The aim was to find which of 11 films that contain indium has a surface energy of 0.53 J/m² to within 0.03 J/m². Candidates were calculated one after another with the unnamed plane-wave code at the r2SCAN level. Earlier calculations provide the mean nearest-neighbour distance for every candidate. These values are given below.

```
candidate	crystal structure	film	mean nearest-neighbour distance (Å)
Al2Ga2InSb5(11-20)	R3m	8.8 Å	2.6675
In2CS(11-20)	R3m	5.8 Å	2.2413
AlGa3InP5(11-20)	R3m	7.8 Å	2.3523
In2MoO6(001)	P4_2/mnm	14.4 Å	1.9608
GaInAg2Se4(100)	I-4	15.0 Å	2.4684
In2O3(0001)	R-3c	12.3 Å	2.0857
Mg3ZnIn2(010)	P-62m	19.9 Å	2.9626
In2SbAs(110)	I-42d	8.9 Å	2.6807
Sc4InN5(110)	I4/mmm	6.8 Å	2.2059
InGaZnO4(11-20)	R3m	6.6 Å	1.9316
AlGaIn2P4(010)	Cm	6.1 Å	2.3920
```

Candidates were selected with the help of earlier results for films that contain indium, which show that a larger mean nearest-neighbour distance mostly coincides with a lower surface energy. The search was started with InGaZnO4(11-20), giving 1.21 J/m². The value being above the target, the next candidate was Al2Ga2InSb5(11-20), which has a larger mean nearest-neighbour distance (2.6675 Å). It gave 0.53 J/m². With this value, the crystal sought was found, and no further candidates were examined.